We want to find the biaxial strain in the (0001) plane at which Ge2Sb2Te5 (P-3m1) attains a volume per atom of 30.30 Å³, to within 0.03 Å³. This is done with a series of calculations using rev-vdW-DF2 in VASP. For this question we are restricted to runs at -1, -0.5, 0, +0.5 and +1 %.

Starting at 0 %, we obtain 30.15 Å³.

The result up to this point is too low. It is known that stretching a crystal usually gives it more volume, so the setting has to be shifted accordingly, and with +0.5 % the calculation gives 30.30 Å³.

That is within the tolerance around the target of 30.30 Å³, which brings the search to an end.